## Finding a target minimum direct gap in crystals that contain cadmium

We search 8 crystals that contain cadmium for one with a minimum direct gap of 1.1 eV, within 0.1 eV. Each candidate is calculated separately with optPBE-vdW in VASP.

For each candidate, the mean nearest-neighbour distance is known from earlier calculations:

| candidate | structure | mean nearest-neighbour distance (Å) |
|---|---|---|
| HfCdO3 | I4/mcm | 2.15 |
| CdGeO3 | R-3 | 1.98 |
| CdCN2 | R-3m | 1.53 |
| ZnCdTe2 | P3m1 | 2.74 |
| ZnCd2C3N6 | C2/m | 1.51 |
| MgCdSe2 | R3m | 2.63 |
| Mg2ZnCdO4 | P3m1 | 2.02 |
| CdTiO3 | I4/mcm | 2.05 |

Earlier results show a trend for crystals that contain cadmium. A larger mean nearest-neighbour distance usually comes with a smaller minimum direct gap. We choose candidates with this in mind.

We start with CdGeO3, which gives 1.6 eV.

The value is above the target. We move to a larger mean nearest-neighbour distance and try HfCdO3 (2.15 Å), which gives 1.2 eV.

This crystal fits, and the search is done after two runs.